Which of the films that contain oxygen has the required electron affinity

We look among 14 films that contain oxygen for one with an electron affinity of 2.02 eV, to within 0.10 eV. Each candidate is calculated separately with PBEsol in the unnamed code.

The table below lists the band gap of each candidate, taken from earlier calculations.

| candidate | crystal structure | film | band gap (eV) |
|---|---|---|---|
| AlBiO3(11-20) | R-3 | 10.1 Å | 2.563 |
| SiGeO4(100) | C2/m | 8.7 Å | 0.273 |
| MgSb2O6(100) | P4_2/mnm | 4.7 Å | 1.831 |
| CdSnO3(11-20) | R3c | 5.5 Å | 0.990 |
| YVO4(101) | I4_1/a | 4.6 Å | 3.428 |
| SnSiO4(100) | I-4 | 5.3 Å | 2.534 |
| TiAlBi2O6(11-20) | R-3 | 11.1 Å | 1.052 |
| ZrHfO4(001) | P-42_1m | 19.3 Å | 3.567 |
| CaCu2O3(100) | Pmmn | 8.1 Å | 0.417 |
| V2CuO6(100) | P-1 | 3.5 Å | 0.462 |
| Ga2O3(010) | Pbcn | 10.0 Å | 0.998 |
| LiNbO3(11-20) | R3c | 7.7 Å | 2.914 |
| ScVO4(101) | I4_1/a | 4.4 Å | 3.228 |
| GaInO3(100) | C2/m | 12.7 Å | 1.807 |

We rely on a trend seen earlier for films that contain oxygen: where the band gap is larger, the electron affinity is mostly smaller. This helps decide which candidate comes next. The calculation for GaInO3(100), our first candidate, returns 4.93 eV. To bring the value down toward the target, we try a larger band gap. ZrHfO4(001), at 3.567 eV, gives 2.07 eV. That meets the requirement, and this crystal is the one the search was after. The search took two runs.